Al2SeS (P-6m2): setting the maximum zone-centre phonon frequency without LO shift by biaxial strain in the (0001) plane

For Al2SeS (P-6m2), we search for the biaxial strain in the (0001) plane that gives a maximum zone-centre phonon frequency without LO shift of 488.69 cm⁻¹, with a tolerance of 1.00 cm⁻¹. The calculations use PBE+D3(BJ) in VASP. Runs can only be done at the following settings: -1.6, -0.8, 0, +0.8 and +1.6 %.

We start at +0.8 % and get 478.89 cm⁻¹.
We are below the target and do not yet know which way to go, so we also run at −0.8 %. That gives 489.11 cm⁻¹.
This is within the tolerance of the target, so the search stops here.